The aim is to find, among 8 crystals of space group R3m, one with a minimum direct gap of 2.602 eV within 0.030 eV. Candidates are calculated one by one using r2SCAN+rVV10 in VASP. Structural relaxation was carried out separately, using PBE+D3(BJ), before the properties were calculated.

The candidates, with their known values of mean atomic mass, are as follows.

| candidate | mean atomic mass (u) |
|---|---|
| YSb3Te6 | 122 |
| NbBiC2 | 81 |
| ScBi2SbS6 | 78 |
| ScBi2SbSe6 | 106 |
| Bi2TeSeO | 128 |
| ScBi2SbTe6 | 135 |
| ZrHfN2Cl2 | 61 |
| Y2TeSeO | 80 |

In earlier results for crystals of space group R3m, crystals whose mean atomic mass is higher mostly have a minimum direct gap that is smaller. This trend steers the search. The calculation for ScBi2SbS6, the first candidate, yields a minimum direct gap of 0.954 eV. The last result is short of the target, so the search moves to ZrHfN2Cl2, which has a lower mean atomic mass (61 u). It returns 2.614 eV. This is the crystal the search was looking for, so it ends here.